For Sr2HfSnO6 (P4/mmm), the pressure is varied until the minimum direct gap reaches 3.772 eV within 0.050 eV, with each run calculated by PBE in GPAW. The choice is limited to 0, 4, 8 and 16 GPa, because runs were possible only at these settings.

We start at 8 GPa, which gives 3.355 eV. The value is too low. Since a single run does not show the direction, a second run follows at 4 GPa, giving 3.121 eV.

From a straight line through the last two runs, the target should be reached near 15.1 GPa. The run at 16 GPa, the nearest available setting, gives 3.771 eV. This meets the target within the tolerance, which ended the search.